Calculations with MACE-MPA-0 in MACE 0.3.16, one candidate at a time, are used to find which of 14 crystals of space group C2/m that contain cobalt has a density of 8.764 g/cm³, allowing 0.300 g/cm³.

Each candidate comes with a known mean atomic mass, collected in the table below.

```
candidate   mean atomic mass (u)
CoPt2Rh                    138.0
Co3Ni2                      58.8
MnCoGe2                     64.8
Co5Pd2                      72.5
Co4CuRu                     66.7
Co4IrSi10                   47.3
Co3NiSi8                    38.3
Co3Pd                       70.8
Hf4CoCu                    139.4
Nb3Co8                      68.2
Co2NiRuSi8                  41.9
Co4Ru                       67.4
Co2NiPt                     92.9
Co2PdPt                    104.8
```

In earlier calculations on crystals of space group C2/m that contain cobalt, a higher mean atomic mass has mostly been accompanied by a higher density, which gives the search a sensible direction.

The calculation begins with Co3NiSi8 and returns 4.882 g/cm³. Being too low, the result points towards a higher mean atomic mass, so Co5Pd2 is tried next. Its mean atomic mass is 72.5 u, and it yields 9.744 g/cm³. A straight line through the last two results puts the target at a mean atomic mass of about 65.6 u. Of the crystals left, MnCoGe2 comes closest with 64.8 u, and it gives 7.885 g/cm³. Drawing a straight line through the two latest results suggests a mean atomic mass of roughly 68.4 u. The nearest remaining candidate is Nb3Co8, at 68.2 u, which yields 8.950 g/cm³. That falls inside the tolerance, so this is the crystal the search set out to find.